A volume per atom of 9.96 Å³, within 0.90 Å³, is sought among 10 crystals of space group P4/mmm. Candidates are calculated one after another with LDA in GPAW.

The table lists the candidates with their known mean atomic mass.

```
candidate   mean atomic mass (u)
TiZn6W                        78
Cs2AgBiBr6                   106
CsPbI2Br                     135
MnNi6Sn                       66
ZrTiN2                        42
Ba2TaFeO6                     61
Al3Cu2Ru                      52
NbAlIr2                      126
RbKPb2Cl6                     75
Hf2Co4SiGe                    87
```

In crystals of space group P4/mmm, the mean atomic mass and the volume per atom mostly rise together, as earlier results show. Those with a higher mean atomic mass thus tend to have a larger volume per atom. This guided the search.

First, CsPbI2Br is tried. It gives a volume per atom of 43.86 Å³. This exceeds the target. Al3Cu2Ru is chosen next, since its mean atomic mass of 52 u is lower. The result is 12.68 Å³. From the last two results, a linear estimate gives a mean atomic mass of about 45 u. The next candidate is ZrTiN2, with 42 u. It gives 10.42 Å³. This crystal is therefore the one sought.